# Controlling the minimum direct gap of BaPbO2 (Pma2) with the strain along [100] under uniaxial stress: a worked exercise

We want the strain along [100] under uniaxial stress at which BaPbO2 (Pma2) has a minimum direct gap of 2.391 eV. A deviation of up to 0.008 eV is acceptable. The calculations use HSE06@PBE in GPAW. Before these calculations, all structures had been relaxed with rev-vdW-DF2. Only the settings 0, +1, +2 and +3 % are available for the calculations.

Start with a run at 0 %. This gives 2.552 eV. The first setting lies at the end of the range. Its value is too high. So the search continues on the one side that is left, with +1 %. This gives 2.495 eV. We draw a straight line through the last two results. It meets the target near +2.8 %. We run at +3 %, the closest setting, and get 2.392 eV. The result agrees with the target 2.391 eV within the tolerance. We stop after three runs.